### Searching crystals of four elements for a target effective hole mass

The runs below search 11 crystals of four elements for one with an effective hole mass of 0.392 mₑ, within 0.050 mₑ. Candidates are taken in turn, and each is calculated with rSCAN in GPAW. Structural relaxation was done in a separate, earlier step with PBEsol, and the values here were computed on the resulting structures.

The table below shows the band gap of every candidate, as known from earlier calculations.

```
candidate	structure	band gap (eV)
Al2GaP2N	I-4m2	0.799
SrCaPI	Pmm2	1.068
Al2GaAsP2	I-4m2	1.843
Al4SbAs2P	Cm	1.184
AlGaIn2P4	P-42m	1.605
HfTiPb2O6	Fm-3m	2.764
AlBPN	P3m1	1.563
Al2GaInN4	P-42m	2.446
ZrHfPb2O6	Fm-3m	2.866
NaLiSi4N6	Cm	5.208
Sc2GaInO6	R3	3.938
```

Earlier results for crystals of four elements show that those with a larger band gap mostly have a larger effective hole mass, and this guided the choice of candidates. The search starts with NaLiSi4N6, whose effective hole mass comes out at 2.295 mₑ. To bring the value down, the search turns to Al4SbAs2P, which has a smaller band gap of 1.184 eV. Its result is 0.268 mₑ. A linear estimate from the last two results suggests a band gap of about 1.430 eV. Among the crystals not yet calculated, AlBPN is the closest, at 1.563 eV, and its result is 0.374 mₑ. This crystal is the one that was looked for, and the search stopped here.